The aim is to find the share of Ti replaced by Hf at which the lattice parameter a of Ti3VO8 (C2/m) equals 9.41 Å, within a tolerance of 0.01 Å. The calculations use SevenNet-l3i5 in SevenNet 0.13.0. The set of settings at which calculations were possible is limited to 0, 33.3, 66.7 and 100 %.

The first calculation, at 33.3 %, gives 9.32 Å. As the value is too low and the direction of change is not yet known, a further calculation is performed at 100 %. It gives 9.54 Å. On a linear estimate from the last two points, the target should be reached at roughly 61 %. At 66.7 %, the nearest setting available, the calculation gives 9.41 Å. This lies within the tolerance around the target of 9.41 Å, and the search ends after three runs.